Finding the biaxial strain in the (0001) plane that gives ZrMoN2 (P-6m2) the Fermi velocity I want

The question is at which biaxial strain in the (0001) plane the Fermi velocity of ZrMoN2 (P-6m2) reaches 2.66 ×10⁵ m/s, within 0.01 ×10⁵ m/s, and LDA calculations in Quantum ESPRESSO are used to find it. The crystal structures were relaxed beforehand with PBEsol. The calculations can only be done at -1, -0.5, 0, +0.5 and +1 %, not at values in between.

At 0 %, the first result is 2.70 ×10⁵ m/s. The result lies above the target, and a second run at +0.5 % is needed to see which way the value moves. It comes out at 2.74 ×10⁵ m/s.

Following a linear estimate based on the last two runs, the target lies near −0.50 %. The nearest available choice, −0.5 %, gives 2.66 ×10⁵ m/s. That is within the tolerance of the target, so the search stops here.